Selection of a crystal with a target Debye temperature from crystals of space group R3 that contain oxygen

Among 10 crystals of space group R3 that contain oxygen, the one with a Debye temperature of 578 K, within 8 K, is sought. The Debye temperature is calculated with r2SCAN in the unnamed code for one candidate at a time.

The mean atomic mass of each candidate is already known and is listed in the following table.

```json
[
  {"candidate": "MgZnGe2O6", "mean atomic mass (u)": 33.09},
  {"candidate": "Al3BiO6", "mean atomic mass (u)": 38.59},
  {"candidate": "Sc2AlInO6", "mean atomic mass (u)": 32.77},
  {"candidate": "Sc2AlGaO6", "mean atomic mass (u)": 28.26},
  {"candidate": "ScAlGaInO6", "mean atomic mass (u)": 35.25},
  {"candidate": "Gd3GaO6", "mean atomic mass (u)": 63.75},
  {"candidate": "YSc2InO6", "mean atomic mass (u)": 38.96},
  {"candidate": "Y3AlO6", "mean atomic mass (u)": 38.97},
  {"candidate": "ScGaIn2O6", "mean atomic mass (u)": 44.03},
  {"candidate": "Lu2MgHfO6", "mean atomic mass (u)": 64.87}
]
```

The choice of candidates is guided by earlier results for crystals of space group R3 that contain oxygen, in which a higher mean atomic mass mostly goes with a lower Debye temperature.

The search starts with Al3BiO6, which gives 610 K. This result is above the target, so a crystal with a higher mean atomic mass is taken next: ScGaIn2O6, whose mean atomic mass is 44.03 u. It gives 526 K. From the last two results, a linear estimate points to a mean atomic mass of roughly 40.66 u. Among those left, Y3AlO6 is closest with 38.97 u. It returns 539 K. This result is below the target, so a crystal with a lower mean atomic mass is taken next: YSc2InO6, whose mean atomic mass is 38.96 u. It gives 539 K. The search was ended at this stage. According to the guiding rule and the values computed so far, a mean atomic mass between 38.59 u and 38.96 u would be required. None of the untried candidates has a mean atomic mass in that range. The closest value, 610 K, was obtained for Al3BiO6.